Among 10 crystals of three elements, we looked for a crystal whose effective electron mass came to 0.10 mₑ, to within 0.02 mₑ, running PBEsol in VASP 6.6.1 for one candidate at a time.

The table below gave the band gap for every candidate, taken from earlier calculations.

```
candidate                 band gap (eV)
GaIn2N3 (Immm)                      0.3
Hf2CO6 (C222)                       4.4
Sr2SiO4 (I4/mmm)                    4.1
KMgF3 (cubic perovskite)            7.1
LuYF6 (P2/m)                        6.8
Hf2SiN4 (Imma)                      1.0
MgZn7Se8 (Pm)                       1.4
ZrP2S6 (Fdd2)                       2.0
Cs2TeSe4 (C2/m)                     0.8
Y2CdS4 (spinel)                     1.0
```

The choice was guided by earlier results for crystals of three elements, where those with a larger band gap mostly also had a larger effective electron mass.

1. First up was Sr2SiO4. Its effective electron mass was 0.52 mₑ.
2. With the result above the target, we chose ZrP2S6, which had a smaller band gap at 2.0 eV, and got 1.74 mₑ.
3. This time the rule of thumb failed. ZrP2S6 took us further from the target, so the band gap was not all that counted. We kept going. To bring the value down, the next pick had a smaller band gap. It was GaIn2N3, whose band gap was 0.3 eV, and the result was 0.09 mₑ.

That matched 0.10 mₑ, which made this the crystal we had been after.